We search 9 films with (100) faces that contain oxygen for one with an electron affinity of 2.6 eV to within 0.1 eV, running revPBE calculations in SIESTA one candidate at a time. The geometries used here come from an earlier relaxation with PBE. Here is the band gap of each candidate, as found in earlier calculations.

| candidate | crystal structure | film | band gap (eV) |
|---|---|---|---|
| SiGeO4(100) | Cmmm | 9.2 Å | 2.245 |
| SiGeN2O(100) | P2_1 | 14.5 Å | 2.970 |
| NbAlO4(100) | C2/m | 5.8 Å | 3.486 |
| AlGaO3(100) | C2/m | 5.2 Å | 2.278 |
| HfO2(100) | P4_2/nmc | 7.2 Å | 3.837 |
| TaVO5(100) | Pmn2_1 | 7.5 Å | 1.959 |
| ZnSiO3(100) | C2/m | 10.0 Å | 1.699 |
| ZrO2(100) | Pca2_1 | 10.6 Å | 3.754 |
| SrZrTiPbO6(100) | I-4 | 11.4 Å | 2.568 |

In earlier results for films with (100) faces that contain oxygen, band gap and electron affinity mostly move in opposite directions: a larger band gap tends to mean a smaller electron affinity.

The search begins with NbAlO4(100), which gives 3.8 eV. That is too high, so the next candidate should have a larger band gap: HfO2(100), with 3.837 eV. It gives 1.8 eV. The last two results, joined by a straight line, call for a band gap of about 3.697 eV. We take ZrO2(100), the nearest remaining match at 3.754 eV, and get 2.9 eV. After three runs, the search ends without a match. Judging by the results so far and the rule that guided the search, the crystal we want should have a band gap between 3.754 eV and 3.837 eV, but none of the untried candidates falls in that range. The closest result came from ZrO2(100), at 2.9 eV.